## Search over biaxial strain in the (010) plane for a set volume per atom of WMo (Cmme)

The volume per atom of WMo (Cmme) should come to 16.15 Å³ (tolerance 0.04 Å³). The biaxial strain in the (010) plane is varied, and each setting is calculated with EAM in LAMMPS. Calculations are limited to -2, -1, 0, +1 and +2 %.

First run at 0 %: 15.78 Å³. Current value too low. As stretching a crystal usually gives it more volume, +1 % is the setting to try now. It gives 15.96 Å³. Drawing a straight line through the two latest results points to roughly +2.1 %. At +2 %, the nearest setting, the value is 16.15 Å³. That is within the tolerance of the target, so the search stops here.